# Exercise: the strain along [11-20] under uniaxial stress that gives LaH2F (P6/mmm) a chosen density

At what strain along [11-20] under uniaxial stress is the density of LaH2F (P6/mmm) equal to 3.91 g/cm³, within 0.01 g/cm³? We answer with PBEsol runs in VASP 6.6.1. The available settings are limited to -2, -1, 0, +1 and +2 %.

The first run, at 0 %, gives 3.88 g/cm³. So far the result is too low, and stretching a crystal usually lowers its density. This points to −2 %, which gives 3.94 g/cm³.

By a straight line through the last two runs, the target lies at about −1.0 %. Running −1 %, the closest available, yields 3.91 g/cm³. The result meets the target 3.91 g/cm³ within the tolerance, so no further run is needed.